### Crystals of space group Amm2 screened by estimated Vickers hardness

Which of 8 crystals of space group Amm2 has an estimated Vickers hardness of 13.24 GPa, within 0.30 GPa? Candidates are calculated one by one with r2SCAN in VASP. For each candidate, earlier calculations have already given the volume per atom:

| candidate | volume per atom (Å³) |
|---|---|
| Si7Sn | 21.734 |
| Si5Ge2Sn | 22.390 |
| Si5GeSn2 | 23.721 |
| AlB3Sb4 | 21.032 |
| In4SbP3 | 27.984 |
| AlB3P4 | 13.858 |
| AlIn3Sb2P2 | 28.721 |
| Al4As3P | 22.236 |

In earlier results on crystals of space group Amm2, volumes per atom and estimated Vickers hardnesses mostly move in opposite directions: a larger volume per atom, a lower estimated Vickers hardness. That guides the choice.

First up: AlIn3Sb2P2. Result: 4.49 GPa. Below target, so AlB3Sb4 is chosen for its smaller volume per atom of 21.032 Å³. It yields 9.16 GPa. The last two points suggest, on a straight line, a volume per atom of about 14.314 Å³. With 13.858 Å³, AlB3P4 is the closest remaining choice, giving 16.18 GPa. In total, three runs were made. Following the rule that guided the search, the results point to a volume per atom between 13.858 Å³ and 21.032 Å³. No untried candidate has a volume per atom there. The closest one was AlB3P4, at 16.18 GPa. This ends the search without a match.